This search targets a strain normal to the plane of -0.48 % (within 0.09 %) for SnSiO4 (Pmn2_1) by varying the biaxial strain in the (001) plane. All runs use rigid-ion Morse in LAMMPS. Calculations were feasible at -1, -0.5, +0.5 and +1 % and at no other setting.

I start at -0.5 % and obtain 0.45 %.
At this point my result was too high. It is known that a crystal that is stretched in a plane usually gets thinner across it, so the next setting I chose was +0.5 %, and it yielded -0.43 %.
The result agrees with -0.48 % within the tolerance, which concluded the search. In total I made two runs.